The task is to find the biaxial strain in the (0001) plane at which MoSeS (R3m) has a minimum direct gap of 1.532 eV, within 0.020 eV. The calculations use rev-vdW-DF2 in Quantum ESPRESSO. Results can be obtained at -1.5, -0.75, 0, +0.75 and +1.5 % only.

The first run, at 0 %, gives 1.601 eV. The result is too high, and one run cannot show the direction. So the next run is at -0.75 %, which gives 1.680 eV. A linear estimate from the last two runs puts the target at about +0.66 %. The closest setting on offer is +0.75 %. It gives 1.524 eV. This is within the tolerance. The search ends.